For TiSnSe4 (P2/m), we look for the biaxial strain in the (100) plane that gives a volume per atom of 22.780 Å³ within 0.020 Å³, using PBE+D3(BJ) calculations in GPAW. Runs are possible only at -3, -2, -1 and 0 %, and the search therefore stays within this set.

Starting at 0 %, we find 23.257 Å³. The current value is too high. Since stretching a crystal usually gives it more volume, the search moves to -1 %, which gives 23.108 Å³. From a linear estimate through the last two points, the target lies at about -3.2 %. At the nearest setting, -3 %, we find 22.778 Å³. This lies within the tolerance, and the search ends after three runs.

The following table records each run in the sequence in which it takes place.

| strain (%) | volume per atom (Å³) |
|---|---|
| 0 | 23.257 |
| -1 | 23.108 |
| -3 | 22.778 |